Our task is to find, among 15 crystals of space group I-4m2 that contain oxygen, a crystal with a longitudinal speed of sound of 7.75 km/s, within 0.07 km/s. Each candidate gets its own MACE-MPA-0+D3(BJ) calculation in MACE.

We start with what we have, the mean atomic mass of every candidate:

```json
[
  {"candidate": "LuNbSi2O8", "mean atomic mass (u)": 37.7},
  {"candidate": "ZrHf5Si2O16", "mean atomic mass (u)": 54.0},
  {"candidate": "LaTaSiGeO8", "mean atomic mass (u)": 45.7},
  {"candidate": "ZrHfGe2O8", "mean atomic mass (u)": 45.2},
  {"candidate": "TaNbB2O8", "mean atomic mass (u)": 35.3},
  {"candidate": "ScNbSiGeO8", "mean atomic mass (u)": 30.5},
  {"candidate": "ScNbGe2O8", "mean atomic mass (u)": 34.3},
  {"candidate": "LaTaSi2O8", "mean atomic mass (u)": 42.0},
  {"candidate": "ZrGeO4", "mean atomic mass (u)": 38.0},
  {"candidate": "ScNbSi2O8", "mean atomic mass (u)": 26.8},
  {"candidate": "ZrHfSiGeO8", "mean atomic mass (u)": 41.5},
  {"candidate": "Y2AsPO8", "mean atomic mass (u)": 34.3},
  {"candidate": "YNbSi2O8", "mean atomic mass (u)": 30.5},
  {"candidate": "LaTaGe2O8", "mean atomic mass (u)": 49.4},
  {"candidate": "ScTaO4", "mean atomic mass (u)": 48.3}
]
```

We lean on a trend from earlier results. In crystals of space group I-4m2 that contain oxygen, the ones with a higher mean atomic mass mostly show a lower longitudinal speed of sound, and that tells us where to look.

1. The first candidate is ZrHf5Si2O16, which gives 6.56 km/s.
2. Too low. We move to a lower mean atomic mass and take ZrHfSiGeO8, whose mean atomic mass is 41.5 u. It gives 7.36 km/s.
3. A straight line through the last two results puts the target at a mean atomic mass of about 35.4 u. Of the crystals left, TaNbB2O8 comes nearest, at 35.3 u, and gives 8.24 km/s.
4. If we draw a straight line through the last two points, the target sits near a mean atomic mass of 38.8 u. The closest remaining candidate is ZrGeO4, at 38.0 u, and it gives 7.01 km/s.
5. Fitting a straight line to the last two results, we land at a mean atomic mass of roughly 36.4 u. Among those left, LuNbSi2O8 is closest with 37.7 u, and it gives 7.69 km/s.

That matches what we want, so this crystal is our answer.